**Matching a wanted minimum direct gap within crystals of two elements**

Goal: find, among 8 crystals of two elements, one with a minimum direct gap of 3.70 eV (±0.30 eV). Each candidate is calculated in turn with GLLB-SC in GPAW. Relaxation was done separately, with PBEsol.

Candidates and their known mean atomic mass:

| candidate | mean atomic mass (u) |
|---|---|
| SiO2 (C2) | 20.0 |
| AlN (WC type) | 20.5 |
| PtI2 (P2_1/c) | 149.6 |
| KS (P-62m) | 35.6 |
| Si5Ge (Imm2) | 35.5 |
| ZnSe (wurtzite) | 72.2 |
| Si3Ge (R3m) | 39.2 |
| CaF2 (Pnma) | 26.0 |

Earlier results for crystals of two elements show that a higher mean atomic mass mostly goes with a smaller minimum direct gap, which guides the choice here. First candidate PtI2, result 1.69 eV. Too low. A lower mean atomic mass should help, so the next candidate is ZnSe, with a mean atomic mass of 72.2 u. It gives 2.41 eV. As the value fell short of the target, KS, whose mean atomic mass is lower at 35.6 u, was calculated next and gave 3.58 eV. That is the one, so no further candidates need to be checked.